## Finding the biaxial strain in the (001) plane that gives ZnSe (zinc blende) a chosen density

Which biaxial strain in the (001) plane gives ZnSe (zinc blende) a density of 5.054 g/cm³, within 0.005 g/cm³? We find out by calculation with PW91 in VASP 6.6.1. Runs are available only at 0, +0.75, +1.5 and +2.25 %.

The search starts at 0 %, which gives 5.088 g/cm³. At this point the value is too high. A known fact helps here: stretching a crystal usually lowers its density. It points the search toward +0.75 %. The value for +0.75 % is 5.056 g/cm³. This falls within the tolerance. No further runs are needed.